Consider PdSe2 (Pa-3). Calculations with PET-OMat-S in UPET 0.3.1 are used to find the share of Se replaced by S at which its mean nearest-neighbour distance equals 2.4580 Å, to within 0.0100 Å. Runs are available only at 0, 12.5, 62.5, 87.5 and 100 %, and no intermediate settings may be used.

A first calculation at 87.5 % yields 2.2292 Å. That lies too low, but with only one result we cannot yet tell which way to move. A second run at 12.5 % gives 2.4510 Å. The result is within the tolerance of the target, so we stop here, having made two runs.